For Ti2CN (P4/mmm) I look for the pressure at which the change in volume per atom comes to -2.280 %, within 0.100 %, using GFN1-xTB calculations in tblite 0.8.0. My calculations are limited to the following settings: 2, 4, 6 and 8 GPa.

At 4 GPa I obtain -1.513 %.

So far the result is too high, but one point alone does not show the direction. At 8 GPa I obtain -2.914 %.

Drawing a straight line through the last two results, I expect the target near 6.2 GPa. I take the closest available setting, 6 GPa, and get -2.242 %.

This is close enough to the target of -2.280 %, and the search ends after three runs.